This section looks for a crystal among 9 crystals that contain lithium whose band gap is 1.246 eV, within 0.100 eV. Candidates are calculated one after another with BLYP in SIESTA 5.4.2.

Earlier calculations give the volume per atom for every candidate, as listed here.

```
candidate   structure  volume per atom (Å³)
BaLi        CsCl type                  42.1
NaLiNb2O6          R3                  12.2
Li4CdP2          R-3m                  20.3
Li2AgH3          C2/m                   9.4
Li3Ag           Fm-3m                  16.9
Li2TaNbO6          C2                  13.1
NaLiTaNbO6         C2                  13.8
LiBeP          P4/nmm                  13.5
Na2Li4HgPb     P4/mmm                  21.4
```

Earlier results for crystals that contain lithium show that those with a larger volume per atom mostly have a smaller band gap. This guides the choice of candidates.

A first calculation for Li4CdP2 yields a band gap of 0.912 eV.

Since the value is below the target, a candidate with a smaller volume per atom is chosen: Li3Ag, at 16.9 Å³. Its result is 0.000 eV.

Contrary to the rule of thumb, Li3Ag took the value further from the target. Clearly volume per atom does not decide everything, and the search continues. With the result too low, Li2AgH3 follows, having a smaller volume per atom of 9.4 Å³. It gives 1.273 eV.

That makes it the crystal sought, and the search stops after three runs.